We seek the biaxial strain in the (0001) plane at which the density of SrCu5 (P6/mmm) equals 6.78 g/cm³ to within 0.02 g/cm³. The calculations use r2SCAN as implemented in VASP. Runs are limited to 0, +1.5, +3 and +4.5 %, and no intermediate settings are available.

At 0 %, the starting point, the result is 7.12 g/cm³. Physically, stretching a crystal usually lowers its density. As the value so far is too high, the next run was made with +1.5 %, which yields 7.00 g/cm³.

The last two results define a straight line that meets the target at about +4.2 %. At +4.5 %, the nearest setting available, the value is 6.77 g/cm³. The deviation from the target is now within the tolerance. In all, three runs were made.